Screening crystals that contain tantalum for a wanted Debye temperature

The aim is to find which of 10 crystals that contain tantalum has a Debye temperature of 375.05 K, within 10.00 K. The Debye temperature is calculated for one candidate at a time with SevenNet-l3i5 in SevenNet. Values of mean nearest-neighbour distance from earlier calculations are collected for all candidates in the following table.

| candidate | structure | mean nearest-neighbour distance (Å) |
|---|---|---|
| LaTaSi2O8 | I-4m2 | 1.7522 |
| Ta3V3C2N | P3 | 2.0593 |
| TaPb2BiS6 | C2/m | 2.5721 |
| Ti2TaNbAl12 | Pmmm | 2.7183 |
| YTiTa2O8 | C2 | 1.9688 |
| Hf2TaC3 | P-3m1 | 2.2806 |
| TaReSi2Pb2 | C2/m | 2.7804 |
| TaNb3Ge4Sb2As2 | I4mm | 2.7203 |
| Ta6SnSb | Pm-3 | 2.7315 |
| TaW3Si5 | Cm | 2.5750 |

For crystals that contain tantalum, earlier results show that a larger mean nearest-neighbour distance mostly goes with a lower Debye temperature, and the choice of candidates followed this trend.

The first calculation, for TaW3Si5, gives 329.83 K.

Since the value is too low, the next candidate is TaPb2BiS6, with a smaller mean nearest-neighbour distance of 2.5721 Å. Its result is 159.51 K.

The result of TaPb2BiS6 goes against the rule of thumb and lies further from the target, so the mean nearest-neighbour distance does not explain everything. The search continues. Since the value is too low, the next candidate is LaTaSi2O8, with a smaller mean nearest-neighbour distance of 1.7522 Å. Its result is 474.79 K.

The last two results give a linear estimate of about 2.0116 Å for the mean nearest-neighbour distance. Among the candidates left, YTiTa2O8 is closest with 1.9688 Å, and its result is 370.39 K.

The search stopped here, since this crystal gives the required value within the tolerance.